At which biaxial strain in the (0001) plane does the volume per atom of WSi3C4 (P3m1) reach 11.517 Å³, within 0.020 Å³? Calculations with PBE in VASP 6.6.1 are used to answer this. Calculations are available at 0, +0.75, +1.5 and +2.25 % and at no other settings.

Starting at 0 % gives a value of 11.112 Å³. So far the result is too low. It is known that stretching a crystal usually gives it more volume, and this points the search toward +0.75 %. The value there is 11.248 Å³. A straight line through the last two runs reaches the target at about +2.23 %. The nearest available setting is +2.25 %, which gives 11.518 Å³. With this result inside the tolerance, the search stops here, having taken three runs.

In the table below, the runs are listed once more, in the order in which they were performed.

```
strain (%)	volume per atom (Å³)
0	11.112
0.75	11.248
2.25	11.518
```